We want the volume per atom of TaNb3N4 (R-3m) to come to 10.395 Å³, within 0.009 Å³, and ask which pressure achieves this. The answer comes from PBEsol calculations in the unnamed plane-wave code. Only the settings 0, 1.5, 3 and 4.5 GPa are open to calculation, and no values in between can be tried.

Starting at 3 GPa, we find 10.411 Å³. So far the value is too high. Physics gives a clear hint here: pressure lowers the volume per atom. Following that hint, we move to 4.5 GPa and obtain 10.367 Å³. Here the search cannot succeed. The target of 10.395 Å³ falls between the results for the adjacent settings 3 GPa and 4.5 GPa, and neither is within the tolerance. The nearer result belongs to 3 GPa and is 10.411 Å³. A straight-line estimate puts the target at about 3.5 GPa.